The question was at which pressure the lattice parameter a of Al2Ru (I4/mmm) comes to 3.1220 Å, within 0.0050 Å. We answered it with PBE calculations in CP2K 2026.2. No setting other than 0, 5, 10, 15 and 20 GPa is accessible to the calculations.

The first run, at 0 GPa, gave 3.1507 Å.

So far the result is too high. It is known that pressure usually shortens the lattice parameters. The search therefore moves to 10 GPa. There the value is 3.0956 Å.

A straight line through the last two runs reaches the target at about 5.2 GPa. The nearest available setting is 5 GPa, which gave 3.1216 Å.

This lies within the tolerance of the target value. No further runs are needed.